At which share of Ga replaced by Al does the band gap of Ga2O3 (C2/m) come to 4.5 eV, within 0.1 eV? Calculations with PBEsol in Quantum ESPRESSO are used to answer this. Runs are possible at 0, 25, 50, 75 and 100 % only, so the answer has to be one of these settings.

With the setting at 50 %, the first result is 3.3 eV.
A second run at 100 % is needed, because the value is too low and one point alone does not show the direction. It gives 4.5 eV.
With this value inside the tolerance, the search stops after two runs.